### Thickness of a film with (11-20) faces needed for a given band gap in Zn2AsBr (R3m)

Which thickness of a film with (11-20) faces gives Zn2AsBr (R3m) a band gap of 2.3 eV, to within 0.1 eV? LDA runs in GPAW 26.7.0 settle this. Only the settings 4, 6.1, 8.1 and 10.1 Å are available for runs.

At 10.1 Å the first run gives 0.7 eV.

Since the first run sat at one end of the range and came out too low, only the settings on the opposite side are left. 6.1 Å is next and gives 1.4 eV.

The step helped but did not reach the target. A run further on, at 4 Å, yields 2.3 eV.

That is within the tolerance. The search stops here, after three runs.